Dependence of the lattice parameter a of SnPb3Se4 (Pm-3m) on the share of Se replaced by Cl

To determine the share of Se replaced by Cl at which SnPb3Se4 (Pm-3m) attains a lattice parameter a of 6.0626 Å, within 0.0009 Å, a series of PBEsol calculations was carried out in GPAW. Only the settings 0, 6.25, 12.5 and 25 % can be examined, as the runs are restricted to these values.

The value obtained at 6.25 %, the starting point, is 6.0646 Å.

This is too high, and a single run does not show in which direction to move, so a second calculation is made at 0 %. It gives 6.0599 Å. Although the target of 6.0626 Å lies between the values obtained at the neighbouring settings 0 % and 6.25 %, neither value is within the tolerance, so the search found no setting. The nearest result, 6.0646 Å, belongs to 6.25 %, and interpolating along a straight line gives about 3.6 % as the point where the target would be reached.